Locating a crystal with a specified density of states near the Fermi level among crystals that contain ruthenium

The aim is to find, among 9 crystals that contain ruthenium, one with a density of states near the Fermi level of 0.97 states/eV per atom within 0.03 states/eV per atom. Candidates are calculated one by one using r2SCAN+rVV10 in VASP 6.6.1. The crystal structures were relaxed beforehand with PBE.

For all candidates, the mean atomic mass is available in advance:

<table>
<tr><th>candidate</th><th>structure</th><th>mean atomic mass (u)</th></tr>
<tr><td>BaSrRu2O6</td><td>P4/mmm</td><td>52.31</td></tr>
<tr><td>HfRuPb2O6</td><td>C2/m</td><td>79.00</td></tr>
<tr><td>RhRu4</td><td>I4/mmm</td><td>101.44</td></tr>
<tr><td>TiRu4Mo3</td><td>Cmmm</td><td>92.50</td></tr>
<tr><td>Sr2RuSnO6</td><td>C2/m</td><td>49.10</td></tr>
<tr><td>RuWN2</td><td>P4/mmm</td><td>78.23</td></tr>
<tr><td>Ba2RuSnO6</td><td>P4/mmm</td><td>59.04</td></tr>
<tr><td>RuBiO3</td><td>R3c</td><td>71.61</td></tr>
<tr><td>BaSrHfRuO6</td><td>F-43m</td><td>60.05</td></tr>
</table>

In earlier results for crystals that contain ruthenium, crystals whose mean atomic mass is higher mostly have a density of states near the Fermi level that is higher as well. This trend steers the search. First, BaSrRu2O6 is calculated, giving 0.25 states/eV per atom. As the value falls short of the target, a crystal with a higher mean atomic mass is chosen next. This is TiRu4Mo3, at 92.50 u, and the result is 0.59 states/eV per atom. The last result is short of the target, so the search moves to RhRu4, which has a higher mean atomic mass (101.44 u). It returns 1.03 states/eV per atom. After three runs, the workflow stops without finding a suitable crystal. The rule that guided the search, taken together with the values obtained, places the required mean atomic mass between 92.50 u and 101.44 u. No untried candidate lies within that interval. The nearest value came from RhRu4, with 1.03 states/eV per atom.